# Screening crystals of space group Pmm2 for a target mean nearest-neighbour distance

A mean nearest-neighbour distance of 2.61 Å, with a tolerance of 0.02 Å, is to be found among 10 crystals of space group Pmm2. Each candidate is calculated separately with PET-OMAD-S in UPET. The known values of mean atomic mass for all candidates are given in the following table.

| candidate | mean atomic mass (u) |
|---|---|
| In3Ag3Sn2 | 113.2 |
| Pd3AsP | 85.0 |
| NbMoAs2 | 84.7 |
| HfTiSiGe | 81.8 |
| Y2AlInN4 | 47.0 |
| CuAg2SbSe4 | 89.6 |
| Al2Cd3Pt3 | 122.1 |
| Li4Hf2TaV | 77.1 |
| Ga3InSb4 | 101.4 |
| GaBiSbP | 107.9 |

Earlier results for crystals of space group Pmm2 indicate that those with a higher mean atomic mass mostly have a larger mean nearest-neighbour distance, and the choice was guided by this.

The first candidate is CuAg2SbSe4, for which a mean nearest-neighbour distance of 2.47 Å is obtained. To bring the result up, GaBiSbP was tried, having a higher mean atomic mass of 107.9 u. It gives 2.60 Å. With the target of 2.61 Å matched within tolerance, the search ends at this crystal after two runs.